Pressure needed for the target minimum direct gap of BaTi2PbO6 (Fm-3m)

Using GLLB-SC in GPAW 26.7.0, we search for the pressure at which the minimum direct gap of BaTi2PbO6 (Fm-3m) equals 3.51 eV within 0.01 eV. All calculations use structures relaxed with PBEsol. Only the settings 0, 4, 8, 12 and 16 GPa are available for runs.

The first run, at 8 GPa, gives 3.57 eV. Too high. One point gives no direction, so the second run is at 12 GPa, giving 3.54 eV. The last two runs, joined by a straight line, point to about 16.0 GPa. The nearest setting available is 16 GPa, which gives 3.50 eV. This is close enough to the target, and the search ends after three runs.